The task: find the biaxial strain in the (0001) plane at which MgSiO3 (R3c) has a minimum direct gap of 4.856 eV, within 0.050 eV. We use PBE in VASP for each run. Pick from -2.4, -1.2, 0, +1.2 and +2.4 %. Those are the only settings we can run.

First run: at 0 %, we get 5.107 eV. That is too high. One run does not tell us which way to go, so we try a second setting, +2.4 %. It gives 4.581 eV.

A straight line through the last two runs reaches the target at about +1.1 %. The nearest available setting is +1.2 %. It gives 4.870 eV. That is within the tolerance, so the search stops here.

Below is a list of every run just described, kept in the order they were carried out.

| strain (%) | minimum direct gap (eV) |
|---|---|
| 0 | 5.107 |
| 2.4 | 4.581 |
| 1.2 | 4.870 |